## A target maximum zone-centre phonon frequency without LO shift among crystals of two elements

The search covers 11 crystals of two elements, looking for a maximum zone-centre phonon frequency without LO shift of 451.3 cm⁻¹ give or take 10.0 cm⁻¹. Each candidate is calculated in turn, with RPBE in GPAW. The candidates, with their known mean atomic mass:

```
candidate     structure  mean atomic mass (u)
InN            wurtzite                    64
PbF2           fluorite                    82
Pd3Sn        Cu3Au type                   109
GaN            wurtzite                    42
BeTe        zinc blende                    68
GaCo          CsCl type                    64
Al2Pt      antifluorite                    83
GaSb        zinc blende                    96
SiGe        zinc blende                    50
BeS         zinc blende                    21
TiGe        zinc blende                    60
```

In earlier results for crystals of two elements, the maximum zone-centre phonon frequency without LO shift was mostly lower where the mean atomic mass was higher. This rule, limited to crystals of two elements, informs the selection.

Starting with InN, the result is 529.5 cm⁻¹. Too high. The next candidate should have a higher mean atomic mass, so PbF2 (82 u) is tried. It gives 227.6 cm⁻¹. Linear estimate from the last two results: a mean atomic mass of about 69 u. The closest remaining candidate is BeTe, at 68 u. It gives 444.5 cm⁻¹. Having found the crystal that meets the target, the search stops after three runs.